Looking for the biaxial strain in its plane that gives PbI2 (single layer) a film height of 3.67 Å (within 0.01 Å). Using rSCAN in GPAW 26.7.0. We can compute at -1, -0.5, 0, +0.5 and +1 % and at no other settings.

At 0 % the value is 3.72 Å.

Value too high so far. Direction unknown, so tried -0.5 %. Got 3.75 Å.

By a straight line through the last two points, the target lies at about +0.83 %. The run at +1 %, the closest setting available, gives 3.67 Å.

The result is within the tolerance. The search is finished after three runs.

Table of runs, in order:

| strain (%) | height (Å) |
|---|---|
| 0 | 3.72 |
| -0.5 | 3.75 |
| 1 | 3.67 |